## Search over biaxial strain in the (001) plane for a target strain normal to the plane in WMoO6 (Amm2)

The question addressed here is what biaxial strain in the (001) plane gives WMoO6 (Amm2) a strain normal to the plane of -1.43 %, within 0.20 %. It is answered by a sequence of CHGNet 0.3.0 calculations in the chgnet package. Calculations are available only at the following settings: -2, -1, +1 and +2 %.

The first run, at +1 %, gives -0.93 %.

So far the result is too high. It is known that a crystal that is stretched in a plane usually gets thinner across it. The search therefore moves to +2 %, which yields -1.84 %.

The search ends without a setting that satisfies the tolerance. The results for +1 % and +2 %, which are adjacent among the available settings, bracket the target of -1.43 %, yet both fall outside the tolerance. The nearest result is -1.84 %, at +2 %. A straight line between the two points meets the target at approximately +1.5 %.